## Searching crystals that contain arsenic for a target band gap

The aim is to find, among 11 crystals that contain arsenic, a crystal whose band gap is 1.1 eV within 0.1 eV. Each candidate is calculated in turn with PBEsol+D3(BJ) in GPAW. Before these calculations, all structures had been relaxed with r2SCAN. Already available for each candidate is its mean atomic mass, as follows.

\begin{tabular}{lrr}
\hline
candidate & structure & mean atomic mass (u) \\
\hline
Al3SbAs2 & I-4m2 & 58.76 \\
Al2Tl2SbAsP2 & Pm & 90.17 \\
GaAs & zinc blende & 72.32 \\
Bi3As5Te6 & Pm & 126.22 \\
In4Sb2AsP & Pm & 101.09 \\
Ga3InAsP3 & Cm & 61.48 \\
Al6SbAsP4 & C222 & 40.21 \\
CsCdAs3O6 & R3 & 51.46 \\
AlInAs2 & P-3m1 & 72.91 \\
SnAsPS6 & R3 & 46.33 \\
Al3As2P & I-4m2 & 43.63 \\
\hline
\end{tabular}

Earlier results for crystals that contain arsenic link mean atomic mass and band gap: where the mean atomic mass is higher, the band gap is mostly smaller. This rule guides the search.

GaAs comes first. Its band gap is 0.5 eV. Too low, so the search moves to a lower mean atomic mass. CsCdAs3O6, at 51.46 u, gives 2.5 eV. Linear estimate from the last two results: a mean atomic mass of about 66.06 u. The closest remaining candidate is Ga3InAsP3, at 61.48 u, giving 0.9 eV. By a straight line through the last two results, the target lies at a mean atomic mass of roughly 60.23 u. Next is Al3SbAs2 (58.76 u), with a result of 1.1 eV. This crystal meets the target within the tolerance, which ends the search.